Search for NbAlO4 (C2/m): at what strain along [001] under uniaxial stress is the volume per atom equal to 11.821 Å³, within 0.005 Å³? Each run is a PBEsol calculation in Quantum ESPRESSO 7.5. Runs are available only at -1, -0.5, 0, +0.5 and +1 %.

The first run is at 0 %. It gives 11.775 Å³. Current value: too low. It is known that stretching a crystal usually gives it more volume. That points to +1 %, which gives 11.824 Å³. This is within the tolerance. The search ends.